Target: a mean nearest-neighbour distance of 1.9054 Å for GaAl3N4 (P3m1), within 0.0030 Å. The biaxial strain in the (0001) plane is varied. Runs use MACE-MPA-0 in MACE. Runs are available only at -1.5, 0, +1.5 and +3 %.

Starting at 0 % gives 1.9139 Å. The value so far is too high. Since stretching a crystal usually moves its atoms apart, the next setting is −1.5 %. It gives 1.8985 Å. The search ends without a match. −1.5 % and 0 % are neighbours, and 1.9054 Å falls between their results. Neither is close enough. Closest: −1.5 % at 1.8985 Å. Linear interpolation puts the target near −0.8 %.